At what biaxial strain in the (001) plane does the mean nearest-neighbour distance of Ba2TaRuO6 (P4/mmm) come to 2.186 Å, within 0.001 Å? I answered this with SevenNet-0 calculations in SevenNet 0.13.0. Because the available runs cover just 0, +1.2, +2.4 and +3.6 %, the question can only be answered to the resolution of these settings.

A first run was made at 0 %, and the result is 2.175 Å. It is known that stretching a crystal usually moves its atoms apart. As the result up to this point was too low, this pointed towards +1.2 %, which gave 2.185 Å. This lies close enough to the target of 2.186 Å, and the search was therefore stopped after two runs.